In this example we had 12 crystals of space group Pnma and wanted to find one with a formation energy of -2.61 eV/atom, within 0.10 eV/atom. We calculated the formation energy with PBE+U in VASP 6.6.1, one candidate at a time.

For each candidate, the volume per atom was available from earlier calculations, and we gathered these values into the table below.

```
candidate	volume per atom (Å³)
NaGdGeO4	14.8
Eu2ReB2	21.7
CsVO2F2	21.9
TbCoO3	10.6
LiCrGeO4	10.6
EuIBr	33.9
KTiNiO4	12.7
Pr2GdSe3N	25.7
GdMgAl2	22.0
NdVO3	12.3
CaEuGe	30.3
NaNiNO4	13.0
```

We used a trend seen in earlier results for crystals of space group Pnma: those with a larger volume per atom mostly had a higher formation energy. This guided which candidate we picked.

1. We began with NaNiNO4 and obtained a formation energy of -1.17 eV/atom.
2. Too high. We moved to a crystal with a smaller volume per atom and chose TbCoO3, at 10.6 Å³. Its result was -2.65 eV/atom.

This crystal met the target of -2.61 eV/atom within the tolerance, so we stopped.